### Search over pressure for a wanted lattice parameter c in Cd (hcp)

Runs with r2SCAN in GPAW 26.7.0 are to find the pressure at which the lattice parameter c of Cd (hcp) is 5.608 Å, within 0.009 Å. Choice of setting is restricted to 0, 1, 2 and 3 GPa.

First run at 0 GPa: 5.777 Å. Because pressure usually shortens the lattice parameters and the current value is too high, 2 GPa is tried next. It gives 5.657 Å. The last two points, joined by a straight line, give about 2.8 GPa. Closest available is 3 GPa, giving 5.605 Å. The target of 5.608 Å is met within tolerance, so the search stops here.

The runs are collected in the table below, earliest first.

```
pressure (GPa)  c (Å)
0               5.777
2               5.657
3               5.605
```